Finding a crystal of a chosen minimum direct gap among crystals that contain germanium

Target: a minimum direct gap of 3.4 eV, within 0.1 eV, among 13 crystals that contain germanium. Each candidate is calculated in turn with PBE+D3(BJ) in VASP.

The candidates and their volume per atom, taken from earlier calculations:

| candidate | structure | volume per atom (Å³) |
|---|---|---|
| PbGeO3 | Cmcm | 12.401 |
| SiGeN2 | R3m | 13.155 |
| GeSnSeS3 | P3m1 | 21.602 |
| GeC | zinc blende | 11.957 |
| GeSnS4 | P2/m | 20.920 |
| GeSn3S8 | P2/m | 21.756 |
| GePbBr6 | P312 | 34.746 |
| K2GeBr6 | P2_1/c | 30.501 |
| Zr2SiGeO8 | Pmm2 | 10.622 |
| GeO2 | P3_221 | 13.884 |
| MgGeO2 | P4mm | 14.770 |
| SiGeN2O | Cm | 12.935 |
| K2GeBr6 | P4/mnc | 30.348 |

The choice was guided by earlier results for crystals that contain germanium: where the volume per atom is larger, the minimum direct gap is mostly smaller. The search starts with K2GeBr6 (P4/mnc), for which a minimum direct gap of 0.9 eV is obtained. Below target, so the next candidate has a smaller volume per atom: GeC at 11.957 Å³, giving 3.4 eV. With this, a crystal matching the target of 3.4 eV is identified. The search ends here.